**Finding the biaxial strain in its plane that gives GaS (single layer) a chosen minimum direct gap**

At which biaxial strain in its plane does the minimum direct gap of GaS (single layer) come to 2.9 eV, within 0.1 eV? Calculations with HSE06@PBE in GPAW give the answer. Before these calculations, all structures had been relaxed with PBE. Calculations are available only at the following settings: -1.2, 0, +1.2 and +2.4 %.

At 0 %, the first run gives 3.2 eV. The result is above the target. A single run does not tell us the direction, so a second one follows at +1.2 %, giving 2.9 eV. The result lies within the tolerance, and no further runs are needed.